### Tuning the mean nearest-neighbour distance of GeC7 (P-43m) by biaxial strain in the (001) plane

The question was at which biaxial strain in the (001) plane the mean nearest-neighbour distance of GeC7 (P-43m) reached 1.645 Å, within 0.001 Å. I answered it with calculations using GFN1-xTB in tblite. I was limited to runs at -1, -0.5, 0, +0.5 and +1 %, so no intermediate settings were tried.

The first run, at 0 %, gave 1.647 Å. The result so far was too high, and stretching a crystal usually moves its atoms apart. That pointed to -1 % as the next setting, which gave 1.638 Å.

Since the target fell between the values at -1 % and 0 %, I tried -0.5 %, which lies in between. That gave 1.642 Å. The search ended without a match. 1.645 Å lay between the results for the neighbouring settings -0.5 % and 0 %, yet both missed it by more than the tolerance. I reported 0 %, which gave 1.647 Å, as the closest. Linear interpolation between the two put the target at roughly -0.20 %.

Here are all the runs described above, in the order I ran them:

```
strain (%)  mean nearest-neighbour distance (Å)
0                                         1.647
-1                                        1.638
-0.5                                      1.642
```